**Reaching a target maximum zone-centre phonon frequency without LO shift in Al2CoNi (P4/mmm) by adjusting the pressure**

For Al2CoNi (P4/mmm), the aim is a maximum zone-centre phonon frequency without LO shift of 372.8 cm⁻¹, within 1.0 cm⁻¹. The pressure is varied, and each setting is calculated with PET-OMAD-S in UPET. No settings other than 0, 1.5, 3, 4.5 and 6 GPa can be run.

The first setting tried is 1.5 GPa. It gives 379.2 cm⁻¹. This value is too high. One run does not show which way to move, so a second run is made at 4.5 GPa. It gives 390.8 cm⁻¹. Drawing a straight line through the two latest points places the target near -0.2 GPa. The run is made at 0 GPa, the nearest available setting, and gives 373.4 cm⁻¹. This lies within the tolerance of the target, and the search ends.